We look for the pressure that brings the density of Ga3AlAs4 (Amm2) to 4.883 g/cm³, with a tolerance of 0.030 g/cm³. The calculations use GFN1-xTB as implemented in tblite. Runs can be carried out at 0, 2, 4, 6 and 8 GPa but not in between or beyond these settings.

A first calculation at 0 GPa yields 4.753 g/cm³. So far the value is too low. Since pressure raises the density, the next run moves to the side that this points to, with 2 GPa, and gives 4.904 g/cm³.

This meets the tolerance, and the search ends here, having taken two runs in total. By interpolation between the runs, 4.883 g/cm³ itself corresponds to about 1.72 GPa.